We determine at what share of Ge replaced by W the lattice parameter a of GeO2 (rutile) comes to 4.421 Å within a tolerance of 0.030 Å. The calculations are carried out with PET-OMAD-S in UPET. Within the present set of calculations, the setting can take only the values 0, 25, 50, 75 and 100 %, and values in between are not accessible.

The first run, at 25 %, gives 4.491 Å. The result lies above the target. One run alone does not reveal the direction in which to move, so we try 50 % next and obtain 4.564 Å. From a straight line through the last two points, the target should lie at about 1 %. The closest setting that can be used is 0 %, which yields 4.427 Å. Since this falls inside the tolerance, the search ends, after three runs in total.